Tuning the density of MoTe3O12 (R-3) through the biaxial strain in the (0001) plane

Calculations with VASP, using PBE, are employed to determine the biaxial strain in the (0001) plane at which the density of MoTe3O12 (R-3) equals 5.42 g/cm³ to within 0.01 g/cm³. Calculations are, however, available only at -0.5, 0, +0.5 and +1 %, so the answer must be drawn from these settings alone.

At 0 %, the calculation yields 5.46 g/cm³. Because stretching a crystal usually lowers its density, a value that is too high indicates which side of the range to explore. The next run, at +1 %, yields 5.39 g/cm³. On a linear estimate, the target should be met at approximately +0.57 %. The closest setting on offer is +0.5 %, and there the result is 5.42 g/cm³. This falls within the tolerance, and the search concludes after three runs.